The question is at which biaxial strain in the (001) plane the basal-plane lattice thermal conductivity at 300 K of GeO2 (rutile) reaches 38.86 W/(m K), within 0.90 W/(m K). This is answered by calculations with PBEsol in Quantum ESPRESSO. Calculations can be carried out at -1.2, 0, +1.2 and +2.4 % only.

At 0 %, a value of 32.92 W/(m K) is obtained. The value is below the target. Since a single run does not show which way to go, a second one was made at +2.4 %, giving 19.51 W/(m K). The linear estimate based on the last two points is about -1.1 %. Since -1.2 % is the nearest setting that can be used, it was run next and yields 38.51 W/(m K). With this, the tolerance is satisfied and the search was stopped.